For Re2WSe3S3 (single layer), the biaxial strain in its plane is to be found at which the minimum direct gap equals 1.04 eV to within 0.01 eV. The question is answered by calculations with HSE06@PBE, using GPAW 26.7.0. The crystal structures had been relaxed with PBEsol before these calculations. No settings other than -2, -1, 0, +1 and +2 % were considered in the calculations.

A first run is made at 0 %. It gives 0.98 eV.

The result lies below the target. To find the direction, a second run is performed at -1 %, which yields 0.93 eV.

The target is estimated at about +1.2 % by a straight line through the two latest runs. The nearest setting that can be used is +1 %, and it gives 1.04 eV.

This value lies within the tolerance, so the search was concluded after three runs.